Our question is this: which biaxial strain in the (110) plane brings the minimum direct gap of BaTiO3 (P4mm) to 1.975 eV, to within 0.010 eV? To find out, we run calculations with PBEsol in PySCF 2.15.1. Keep in mind that the structures were first relaxed with r2SCAN, and only then were the values calculated with another method. Only the settings -2.4, -1.6, -0.8 and 0 % can be used for the runs, so we have to pick from this list.

We start at 0 % and get 2.250 eV.

Here is what we know so far: the first run used the end of the range, and its value is too high. The remaining settings all lie on one side of it. Trying -1.6 % next, we get 2.079 eV.

A linear estimate based on the last two runs points to about -2.57 %. At -2.4 %, the nearest available setting, the result is 1.972 eV.

This result is within the tolerance, and we are done after three runs.